The task is to find, among 16 crystals that contain magnesium, a crystal with a shear modulus of 49.1 GPa, within 2.0 GPa. Candidates are calculated one at a time with SevenNet-0 in SevenNet 0.13.0. The table lists the formation energy of the candidates, as obtained in earlier calculations.

```
candidate       structure  formation energy (eV/atom)
Mg4ZnO5              R-3m                       -2.45
MgZnSi2O6            I222                       -2.55
Mg2Zn2CdO5           Imm2                       -1.84
MgPdTe4            P2_1/c                       -0.43
Mg2Zn3CdO6             R3                       -1.79
Mg4CuSe5           I4/mmm                       -0.94
MgPt4Sn             F-43m                       -0.44
Mg2SiSnO6              R3                       -2.38
MgIn2O4            spinel                       -1.91
Mg3ScAl3In2O12         Cm                       -2.66
MgZn2SnO4            C2/m                       -1.48
MgO             rock salt                       -2.73
MgAlInO4              R3m                       -2.43
MgTiB2O6              R-3                       -2.72
Mg4CdO5                Cm                       -2.31
MgZn4CdO6            P3m1                       -1.57
```

In earlier results for crystals that contain magnesium, the shear modulus is mostly lower when the formation energy is higher. This relation is used to select the next candidate.

The search starts with MgAlInO4, which gives 58.1 GPa. Since the value exceeds the target, a crystal with a higher formation energy is chosen next. This is MgIn2O4, at -1.91 eV/atom, which gives 49.5 GPa. The result agrees with the target of 49.1 GPa within the tolerance. The search ends with this crystal.